# Control of the volume per atom of GaBAs2 (P-4m2) through the biaxial strain in the (001) plane

The aim was a volume per atom of 17.63 Å³ for GaBAs2 (P-4m2), within 0.06 Å³, by varying the biaxial strain in the (001) plane. Calculations used MS2 in GPAW. Only -2.4, -1.2, 0, +1.2 and +2.4 % are available as settings for the runs.

At 0 %, the result is 17.95 Å³.
It is known that stretching a crystal usually gives it more volume. The result so far was too high, so the next setting was -1.2 %. This gave 17.66 Å³.
This is within the tolerance, and the search ends.